### Solution: choosing among crystals that contain vanadium by maximum atomic spin moment

Here the candidates are 12 crystals that contain vanadium, and the target is a maximum atomic spin moment of 0.713 μB within 0.040 μB. We compute it with PBE+D3(BJ) in GPAW for one crystal at a time. The table below lists the density of states near the Fermi level for each candidate, taken from earlier calculations.

```
candidate        DOS within 0.2 eV of the Fermi level (states/eV per atom)
VBiAs2Cl2 (Pm)                                                         0.5
TiVSnS6 (Cm)                                                           0.4
VBiSe4 (P2/m)                                                          0.5
VWO4 (P-6m2)                                                           0.3
VGaAs2I2 (Cm)                                                          0.4
TiVTe4 (P2/m)                                                          0.6
V2AsPS6 (Cm)                                                           0.5
VClO (Pmmn)                                                            0.8
TiVSe3S (Pm)                                                           0.5
ZrHfVTe6 (P3m1)                                                        0.5
TiVTe2Se2 (Pm)                                                         0.5
ZrVS4 (P2/m)                                                           0.5
```

Among crystals that contain vanadium, a higher density of states near the Fermi level has so far mostly gone with a larger maximum atomic spin moment. This guides the choice of the next candidate.

Our first candidate, TiVTe2Se2, gives 1.172 μB.

The value exceeds the target. Next is TiVSnS6, with a lower density of states near the Fermi level, namely 0.4 states/eV per atom. The calculation gives 0.745 μB.

So this is the crystal we were looking for.